The aim here is a volume per atom of 12.408 Å³ for FeNi4Pd2Pt (Pmm2), to within 0.006 Å³, by adjusting the biaxial strain in the (010) plane. Each trial is a calculation with EAM in LAMMPS. It helps to keep in mind that the calculations cover just -0.5, 0, +0.5 and +1 %, and nothing beyond these settings.

Starting at -0.5 %, the calculation returns 12.365 Å³. The value so far is too low. Since stretching a crystal usually gives it more volume, the next setting to try is +0.5 %, on the side this points to. It gives 12.448 Å³. Following a straight line through the latest two runs leads to roughly +0.02 %. At 0 %, the closest setting, the value is 12.408 Å³. That result lies within the tolerance, and the search ends here, after three runs.